## Matching a target formation energy within crystals that contain cobalt

The aim is to identify, among 11 crystals that contain cobalt, a crystal with a formation energy of −0.3931 eV/atom within 0.0200 eV/atom, calculating the formation energy of one candidate after another with PBE in GPAW 26.7.0.

The mean atomic mass of every candidate is already known and is listed below.

```
candidate            mean atomic mass (u)
CoPdGe2 (P2_1)                      77.65
TiCo4W (F-43m)                      77.91
Al4CoRh (R-3m)                      44.96
HfCoSi2 (Pmma)                      73.40
TiCoSi (P-62m)                      44.96
CoRu (Cmmm)                         80.00
AlFe2Co4Ge (P4/nmm)                 55.88
MnCoSb2As2 (Pm)                     84.54
In8CoCuPd2 (P422)                  104.49
CoAsP (P2_1)                        54.94
Co3Ru3WMo (P-6m2)                   94.97
```

Within crystals that contain cobalt, previous results suggest that a higher mean atomic mass usually comes with a higher formation energy, so the mean atomic mass serves as a guide.

1. The crystal CoRu comes first, and its formation energy turns out to be 0.3796 eV/atom.
2. The value is too high, which points to a lower mean atomic mass. The next choice, Al4CoRh at 44.96 u, yields −0.4801 eV/atom.
3. That is too low, so a crystal with a higher mean atomic mass is chosen next: CoAsP, whose mean atomic mass is 54.94 u. It gives −0.3983 eV/atom.

The result lies within the allowed deviation from the target, and this crystal ends the search.